For 11 crystals of two elements, the elastic constant C11 is computed one by one with AM05 using SIESTA, until a value of 220.06 GPa within 9.00 GPa is found. The table below lists the candidates together with their formation energy, as obtained in earlier calculations.

\begin{tabular}{lrr}
\hline
candidate & structure & formation energy (eV/atom) \\
\hline
Ti2Ni & antifluorite & 0.1351 \\
FeCo & CsCl type & -0.0226 \\
AlNi & R-3m & -0.4152 \\
HgS & zinc blende & -0.2829 \\
NaCd & CsCl type & 0.0184 \\
AlSb & wurtzite & -0.0977 \\
SnSb & rock salt & -0.0133 \\
YAs & rock salt & -1.6173 \\
LuAu & CsCl type & -0.8542 \\
NaZn & CsCl type & 0.3341 \\
NaCd3 & Cu3Au type & -0.0150 \\
\hline
\end{tabular}

Among crystals of two elements, those with a higher formation energy have mostly been found to have a lower elastic constant C11. The choice is guided accordingly.

The search is begun with AlNi, for which 252.78 GPa is obtained.

Too high a value calls for a higher formation energy, and NaCd3, with −0.0150 eV/atom, is calculated next, yielding 52.47 GPa.

A straight line through the last two results puts the target at a formation energy of about −0.3498 eV/atom. Of the candidates left, HgS comes nearest, at −0.2829 eV/atom. It gives 85.23 GPa.

On the basis of the results obtained and the rule by which the search was guided, the wanted crystal is expected to have a formation energy between −0.4152 eV/atom and −0.2829 eV/atom. No untried candidate falls within this range, and the search is therefore closed without a match. The closest result, 252.78 GPa, was obtained for AlNi.